**Searching crystals of space group C2 for a chosen effective hole mass**

The task is to find which of 15 crystals of space group C2 has an effective hole mass of 1.4 mₑ, within 0.1 mₑ. We shall calculate the effective hole mass with PBE in the unnamed plane-wave code, taking one candidate after another. Earlier calculations provide the following values of the band gap for the candidates.

```
candidate    band gap (eV)
ZnHg2S3              1.606
B3BiO6               3.963
SrAg4SnO4            1.638
MgZn3Cd2O6           0.559
Sc2TaNbO8            3.340
Si3Se2O4             2.509
ZnSi2SnO7            2.962
LuB3O6               5.108
YSc2Al2GaN6          1.158
Ta3NbN4              0.493
LuScTa2O8            3.855
Ga6SbAs2P3           0.502
YSc4AlN6             0.306
Sc4AlGaN6            0.782
LuScSi2O7            4.640
```

Among crystals of space group C2, a larger band gap has mostly gone with a larger effective hole mass in earlier results, and this helps us decide what to try next.

The search starts with YSc2Al2GaN6, for which we obtain 0.4 mₑ.

Too low. Following the rule of thumb, we move to a larger band gap and try ZnSi2SnO7 (2.962 eV), which gives 2.0 mₑ.

A linear estimate from the last two results suggests a band gap of about 2.285 eV. Among those left, Si3Se2O4 is nearest at 2.509 eV. Its result is 1.4 mₑ.

This is close enough, so this crystal is our answer after three runs.